This section determines the shear strain between [001] and [100] that brings the mean nearest-neighbour distance of FeCoNi2 (Pmm2) to 2.476 Å, to within 0.001 Å, using MACE-MPA-0 as implemented in MACE. Calculations are available only at the settings 0, +0.75, +1.5 and +2.25 %.

The search begins at +1.5 %, where the result is 2.486 Å.

Since the result is too high and its dependence on the setting is not yet known, a second calculation is made at 0 %, giving 2.504 Å.

A straight line fitted to the previous two runs crosses the target at about +2.33 %. The next calculation uses the closest available setting, +2.25 %, and yields 2.477 Å.

This meets the target of 2.476 Å within the tolerance, and the search concludes after three runs.